## Matching a target electron affinity within a set of films that contain oxygen

Our question is which of 10 films that contain oxygen has an electron affinity of 1.6 eV, allowing a tolerance of 0.1 eV. We calculate the electron affinity with optB88-vdW in SIESTA, one candidate after another. Before these calculations, the crystal structures had already been relaxed with a different method, r2SCAN.

For each candidate we also know the band gap from previous calculations. These values are collected in the following table.

| candidate | crystal structure | film | band gap (eV) |
|---|---|---|---|
| LaZnSbO(100) | P4/nmm | 4.2 Å | 0.67 |
| NbNiO4(001) | P2/c | 5.0 Å | 0.26 |
| Y2O3(0001) | P-3m1 | 17.4 Å | 4.31 |
| Al4CO4(010) | Cmc2_1 | 8.6 Å | 0.48 |
| MgHf2O5(001) | Cmcm | 15.5 Å | 3.86 |
| Ba2MgSO6(110) | Fm-3m | 5.5 Å | 1.48 |
| MgZnO2(010) | Pmc2_1 | 22.4 Å | 1.82 |
| Sr2TiSnO6(100) | P4/mbm | 11.3 Å | 2.31 |
| TaInO4(001) | P2/c | 5.2 Å | 2.66 |
| TaNO(001) | C2/m | 19.2 Å | 1.74 |

A helpful pattern comes from earlier results for films that contain oxygen: when the band gap is larger, the electron affinity is mostly smaller. We use this to decide where to look. The first candidate is Al4CO4(010), and the calculation gives an electron affinity of 5.2 eV. Since the result is too high, the next candidate should have a larger band gap. MgHf2O5(001), at 3.86 eV, gives 1.6 eV. With this result we have found the crystal we were after, and no further calculations are needed. In total, the search for 1.6 eV took two runs.